## Selecting a crystal from crystals that contain cobalt by its formation energy

The aim of this numerical experiment is to find, among 14 crystals that contain cobalt, one whose formation energy is -0.520 eV/atom within 0.080 eV/atom. The formation energy is calculated with PBEsol in GPAW, one candidate at a time.

For each candidate, the mean nearest-neighbour distance is already known from previous calculations, as the table shows.

| candidate | structure | mean nearest-neighbour distance (Å) |
|---|---|---|
| Al2CoCu | I4/mmm | 2.4692 |
| CoRu2W | P4/mmm | 2.6405 |
| FeCoB2 | Pmc2_1 | 1.9530 |
| Sc2V2CoCu | P4/mmm | 2.6452 |
| Al3Co | P-3m1 | 2.5204 |
| Co4Ni5Mo3 | P4/mmm | 2.5016 |
| CoPb | CsCl type | 2.8058 |
| Co7Ag2Sn3 | P3m1 | 2.5083 |
| CdCoF4 | Cmmm | 2.0546 |
| FeCo2Pd | P4/mmm | 2.5596 |
| CoNiSi4 | P4/nmm | 2.2971 |
| CoRuWMo | Pmmm | 2.6640 |
| BaCoO3 | P6_3/mmc | 2.0608 |
| CoPtSiGe | P4mm | 2.3715 |

Among crystals that contain cobalt, a larger mean nearest-neighbour distance has in earlier results mostly gone together with a higher formation energy. The search uses this to decide which candidate to try.

For CoPb, with which the search opens, the result is 0.551 eV/atom. Since the result lies above the target, we turn to a crystal with a smaller mean nearest-neighbour distance, namely CoPtSiGe at 2.3715 Å. It gives -0.366 eV/atom. The straight line through the last two results hits the target near 2.2986 Å in mean nearest-neighbour distance. Of the crystals left, CoNiSi4 is nearest, with 2.2971 Å. It comes out at -0.538 eV/atom. Since the value falls inside the tolerance, the search ends here with this crystal as the one sought.